**Search over shear strain between [110] and [001] for a target mean nearest-neighbour distance of CaFe2As2 (I4/mmm)**

At which shear strain between [110] and [001] does the mean nearest-neighbour distance of CaFe2As2 (I4/mmm) reach 2.463 Å, within 0.002 Å? This is determined by calculations with PET-OMat-S in UPET. No settings other than 0, +2.25, +4.5 and +6.75 % can be run.

The first run is made at 0 %. Result: 2.485 Å. Since the first run, at the outermost setting, came out too high, the search is confined to the settings on one side of it. The next run, at +2.25 %, gave 2.474 Å. By a straight line through the two latest results, the target lies at about +4.5 %. The run at +4.5 %, nearest to it, gives 2.463 Å. The result lies within the tolerance of the target, so the search was ended after three runs.